We calculate the volume per atom of Cs2Ge2Br3Cl3 (Cm) with PBEsol in Quantum ESPRESSO at several values of the pressure, and stop when it reaches 29.11 Å³ within 0.10 Å³. At present the workflow accepts just the settings 0, 0.5, 1 and 2 GPa.

The first run, at 1 GPa, gives 30.26 Å³.

The result so far is too high. Since pressure lowers the volume per atom, the search moves to 2 GPa, which gives 29.05 Å³.

This lies within the tolerance, and the search closes after two runs.